We want to find the biaxial strain in the (100) plane at which TiNbO4 (Pmn2_1) has a density of states near the Fermi level of 0.440 states/eV per atom, with a tolerance of 0.005 states/eV per atom. To do this, we run PBEsol calculations in VASP at several settings. Runs were not possible at arbitrary settings. We could use -2.4, -1.2, 0 and +1.2 % and no others.

At 0 %, the starting point, the calculation yields 0.423 states/eV per atom.
This is too low, and a single run does not tell us which way to go. So we make a second run, at -1.2 %, which gives 0.449 states/eV per atom.
We were not able to reach the target within the tolerance. It lies between the results for -1.2 % and 0 %, two neighbouring settings, and no setting exists between them. The best we can report is -1.2 %, with 0.449 states/eV per atom. A linear estimate places the target of 0.440 states/eV per atom at about -0.8 %.